I searched for the biaxial strain in the (10-10) plane that gave ZnS (wurtzite) a volume per atom of 20.13 Å³ within 0.04 Å³, calculating each setting with PBE in GPAW 26.7.0. The calculations could only be run at -1, 0, +1 and +2 %.

The first run, at -1 %, gave 19.90 Å³.

The result so far was too low, and stretching a crystal usually gives it more volume. That pointed to 0 % as the next setting, which gave 20.15 Å³. The result was within the tolerance, which ended the search after two runs.